### Search among crystals that contain nickel for a specified maximum zone-centre phonon frequency without LO shift

A maximum zone-centre phonon frequency without LO shift of 329.3 cm⁻¹, to within 20.0 cm⁻¹, is sought among 8 crystals that contain nickel. One candidate at a time is calculated with r2SCAN+rVV10 in VASP. For each candidate, the volume per atom from earlier calculations is given in the table below.

| candidate | structure | volume per atom (Å³) |
|---|---|---|
| AlNi | CsCl type | 11.7 |
| NiCl2 | R-3m | 19.5 |
| NiBr2 | R-3m | 23.4 |
| NiSb2O6 | P-31m | 11.3 |
| NiSi2 | fluorite | 12.9 |
| NiTe2 | CdI2 type | 22.7 |
| NiH2O2 | P-3m1 | 7.4 |
| NiMo | WC type | 13.1 |

Earlier results for crystals that contain nickel show that a larger volume per atom mostly goes with a lower maximum zone-centre phonon frequency without LO shift. This is used to guide the choice of candidates.

1. The first crystal calculated is NiCl2, with a maximum zone-centre phonon frequency without LO shift of 276.7 cm⁻¹.
2. Since the result is too low, a smaller volume per atom is required. The candidate NiMo (13.1 Å³) gives 264.0 cm⁻¹.
3. For NiMo, the rule of thumb fails, as the result departs from the target. Other factors besides the volume per atom must play a part, and the search proceeds. As the value lies below the target, NiSi2 is selected, having a smaller volume per atom of 12.9 Å³. It gives 337.3 cm⁻¹.

The target, 329.3 cm⁻¹, is met by this crystal, which is therefore the one sought.